# Selecting from crystals of space group P4/mmm that contain oxygen by elastic constant C33

Calculations with MACE-MPA-0 in MACE 0.3.16 are used to find which of 13 crystals of space group P4/mmm that contain oxygen has an elastic constant C33 of 213 GPa to within 8 GPa, treating one candidate at a time.

For each candidate, the formation energy has already been calculated. The values are as follows.

| candidate | formation energy (eV/atom) |
|---|---|
| Cs2TaNbO6 | -2.4327 |
| BaHfSO2 | -2.8469 |
| K2TaNbO6 | -2.7037 |
| KLaZr2O6 | -3.2960 |
| BaSrRu2O6 | -1.8768 |
| Sr2SnPbO6 | -2.0430 |
| CsHf2InO6 | -2.5839 |
| CaCd2PbO4 | -1.4017 |
| AlPb2SbO6 | -1.7726 |
| LaYAl2O6 | -3.3968 |
| NaRu2BiO6 | -1.1584 |
| Rb2TaNbO6 | -2.6070 |
| Ba2ZrTaO6 | -3.1794 |

In earlier results for crystals of space group P4/mmm that contain oxygen, the formation energies and elastic constants C33 mostly move in opposite directions: a higher formation energy goes with a lower elastic constant C33. The search draws on this.

The first calculation concerns CsHf2InO6. Its elastic constant C33 comes out at 320 GPa. As the value is too high, a candidate with a higher formation energy is selected, namely AlPb2SbO6, with -1.7726 eV/atom. Its result is 210 GPa. This lies within the tolerance, and the crystal is accordingly the one being looked for.